Here is our question. Which of 10 crystals that contain bismuth has a minimum direct gap of 2.340 eV, within 0.070 eV? We calculate the minimum direct gap for one candidate at a time, using TASK in GPAW. All structures had been relaxed in advance. That relaxation used PBEsol, a different method.

The table below lists the mean atomic mass of every candidate. These values are already known.

<table>
<tr><th>candidate</th><th>mean atomic mass (u)</th></tr>
<tr><td>SrMg2Bi2 (P-3m1)</td><td>110.84</td></tr>
<tr><td>Mg3BiH3 (Pm-3m)</td><td>40.70</td></tr>
<tr><td>Li2BiSbO6 (R3)</td><td>44.06</td></tr>
<tr><td>Ba2TaBiO6 (Fm-3m)</td><td>76.06</td></tr>
<tr><td>ZrCoBi (half-Heusler)</td><td>119.71</td></tr>
<tr><td>YNiBi (half-Heusler)</td><td>118.86</td></tr>
<tr><td>ScBiTeO2 (I4mm)</td><td>82.71</td></tr>
<tr><td>Sc3BiO6 (R3)</td><td>43.98</td></tr>
<tr><td>GaBiO3 (Imma)</td><td>65.34</td></tr>
<tr><td>GaBiO3 (cubic perovskite)</td><td>65.34</td></tr>
</table>

Here is a useful pattern from earlier results. Among crystals that contain bismuth, the minimum direct gap is mostly smaller when the mean atomic mass is higher. This guides the search.

The first candidate is Sc3BiO6. Its minimum direct gap comes out as 4.104 eV. The value lies above the target. The next candidate should have a higher mean atomic mass. SrMg2Bi2 has 110.84 u, and it gives 2.291 eV. This is the crystal we were looking for. The search stops here.